## Setting the mean nearest-neighbour distance of Na5BrCl4 (R-3m) by way of the biaxial strain in the (11-20) plane

We look for the biaxial strain in the (11-20) plane that brings the mean nearest-neighbour distance of Na5BrCl4 (R-3m) to 2.885 Å (tolerance 0.002 Å), calculating with PET-OMat-S in UPET. Calculations can be done at -1.2, 0, +1.2 and +2.4 % and at no other setting.

The search begins at 0 %, with a result of 2.873 Å.

So far the result is too low. We know that stretching a crystal usually moves its atoms apart. That points to +2.4 %, which gives 2.886 Å.

This meets the target, and we stop.